**Strain along [1-100] under uniaxial stress as a control parameter for the volume per atom of HgCdSe2 (P3m1)**

The aim was to identify the strain along [1-100] under uniaxial stress at which HgCdSe2 (P3m1) has a volume per atom of 30.388 Å³, within 0.010 Å³. To this end, PBE calculations were carried out with VASP 6.6.1. Runs can be performed only at the settings -1.5, -0.75, 0, +0.75 and +1.5 %, and no intermediate values are accessible.

The search was started at 0 %, where 30.362 Å³ was found.

The value obtained so far was too low. Since stretching a crystal usually gives it more volume, the search moved to +0.75 %, which gave 30.426 Å³.

The target of 30.388 Å³ falls between the results obtained with 0 % and +0.75 %, which are neighbouring settings, yet neither result lies within the tolerance. The nearer value, 30.362 Å³, corresponds to 0 %. An estimate of approximately +0.30 % is obtained by linear interpolation.